A target elastic constant C11 among crystals that contain bismuth

Calculations with PBE in the unnamed code are made, candidate by candidate, to find which of 11 crystals that contain bismuth reaches an elastic constant C11 of 152.2 GPa within 9.0 GPa.

The table below lists the formation energy of each candidate, taken from earlier calculations.

\begin{tabular}{lrr}
\hline
candidate & structure & formation energy (eV/atom) \\
\hline
LuScPt2Bi2 & R3m & -0.945 \\
LaGaBi2O6 & R3 & -1.812 \\
YScAlBiO6 & R3 & -2.678 \\
La2Al3BiO9 & P-3m1 & -2.841 \\
Sr2SnBiP2 & P4mm & -0.704 \\
Li6BiAs & P4/mmm & -0.602 \\
LiSn2BiO6 & P4/mmm & -1.339 \\
ScAlBi2O6 & R3 & -2.055 \\
Ga3BiAs2 & I-4m2 & -0.176 \\
AlBiO3 & cubic perovskite & -1.977 \\
Ca4BiPO & I4mm & -1.597 \\
\hline
\end{tabular}

The choice is guided by earlier results for crystals that contain bismuth, in which a higher formation energy mostly came with a lower elastic constant C11.

The first candidate is Sr2SnBiP2, with a calculated elastic constant C11 of 70.2 GPa. With the result too low, LiSn2BiO6 is calculated next, as its formation energy of -1.339 eV/atom is lower. The value obtained is 266.1 GPa. The last two results, joined by a straight line, point to a formation energy of about -0.970 eV/atom. The candidate LuScPt2Bi2, with -0.945 eV/atom, lies closest and gives 150.2 GPa. The crystal sought is thereby found, and no further candidates are examined.